## Screening of crystals of space group P-6m2 by volume per atom

Among 15 crystals of space group P-6m2, a crystal with a volume per atom within 0.7 Å³ of 13.1 Å³ is sought. Each candidate is calculated in turn with PBE, using VASP.

Each candidate's mean atomic mass is known beforehand and is given here.

```
candidate,mean atomic mass (u)
TaBiO,135
LaSiO,61
NdBi2S3,110
B6N,11
Be8H,8
Al2H,18
Sr3CuH2,55
MgSi4O8,20
Sc,45
GaSe5,77
LiBe2,8
Li3ZrN2,23
Li2Hg,71
CoRu5,94
GaAs2,73
```

The choice is guided by earlier results for crystals of space group P-6m2, in which a higher mean atomic mass mostly coincides with a larger volume per atom.

The search begins with MgSi4O8. Its volume per atom is 16.2 Å³. The result exceeds the target. The next candidate therefore has a lower mean atomic mass: Be8H (8 u), which gives 7.6 Å³. From a straight line through the two latest results, the target corresponds to a mean atomic mass of roughly 16 u. Among the remaining crystals, Al2H (18 u) is closest. Its result is 13.4 Å³. With a result inside the tolerance, this is the crystal sought, found after three runs.